At what pressure does the Fermi velocity of Cd (hcp) reach 14.375 ×10⁵ m/s, within 0.030 ×10⁵ m/s? We answer this with MS2 calculations in VASP. We can carry out calculations at 0, 1, 2 and 3 GPa, and at no other settings.

The run at 0 GPa comes out at 14.458 ×10⁵ m/s. Starting from an extreme setting gave a value above the target. That leaves only the settings on one side, and 1 GPa comes next, at 14.379 ×10⁵ m/s. That falls within the tolerance, which ends the search after two runs.